This part looks for a crystal among 12 crystals that contain oxygen whose band gap is 8.0 eV, with a tolerance of 0.3 eV. Candidates are calculated one after the other with mBJ, using VASP. For the relaxation of the crystal structures, LDA was used, a different method from the one behind these values. The following table gives the mean atomic mass of all candidates, which is known beforehand.

| candidate | mean atomic mass (u) |
|---|---|
| SiGePb2O8 (C2/m) | 53.59 |
| MgZnO2 (P-4m2) | 30.42 |
| ZrSiO4 (Cmmm) | 30.55 |
| Mg4CdCuO6 (P2/m) | 30.76 |
| SnAs2O7 (P2_1/c) | 38.05 |
| MgTiO3 (I4/mcm) | 24.03 |
| ZrSnPb2O6 (P4/mmm) | 72.03 |
| CaCdSi2O6 (C2/c) | 30.47 |
| WSb2O6 (Aea2) | 58.15 |
| Al2O3 (R-3c) | 20.39 |
| LuScO3 (P3m1) | 53.58 |
| SiO2 (Fd-3m) | 20.03 |

Earlier results for crystals that contain oxygen show that those with a higher mean atomic mass mostly have a lower value of the band gap. This was used to guide the choice of candidates.

For the first candidate, SiGePb2O8, the calculated band gap is 1.2 eV.

The value is too low. The next choice is therefore SiO2, which has a lower mean atomic mass of 20.03 u, and its result is 8.9 eV.

The last two results give a straight line. The target lies at a mean atomic mass of about 23.95 u. Of the candidates left, MgTiO3 is closest (24.03 u). It gives 3.3 eV.

A linear estimate points to a mean atomic mass of about 20.67 u. Among the remaining crystals, Al2O3 is closest (20.39 u). For it, 8.1 eV is found.

Since this lies within the tolerance, this crystal is the one being searched for.